We are looking among 12 crystals that contain rubidium for one with a minimum direct gap of 6.7 eV, give or take 0.3 eV. Candidates are calculated one by one with HSE06 in Quantum ESPRESSO 7.5. Structural relaxation was done separately and earlier, with r2SCAN. For reference, the known values of mean atomic mass are:

\begin{tabular}{lrr}
\hline
candidate & structure & mean atomic mass (u) \\
\hline
RbNbO3 & Amm2 & 45.27 \\
RbS3Br & R3m & 52.31 \\
RbClO3 & R3m & 33.78 \\
RbMgF3 & cubic perovskite & 33.35 \\
RbAu & CsCl type & 141.22 \\
RbBrO3 & R3m & 42.67 \\
CsRbNaYCl6 & F-43m & 54.30 \\
RbBr & rock salt & 82.69 \\
RbCdP & P4/nmm & 76.28 \\
CsRb2ScF6 & I4/m & 46.28 \\
Rb2KScF6 & I4/m & 36.90 \\
Rb2NaScF6 & Fm-3m & 35.29 \\
\hline
\end{tabular}

Among crystals that contain rubidium, those with a higher mean atomic mass mostly have a smaller minimum direct gap, judging by earlier results. That shapes which candidate we try. For the first candidate, RbBrO3, the minimum direct gap is 5.4 eV. That is too low, so we move to a crystal with a lower mean atomic mass: RbClO3, at 33.78 u. It gives 7.0 eV. The search is done, since this crystal is the match. Total: two runs.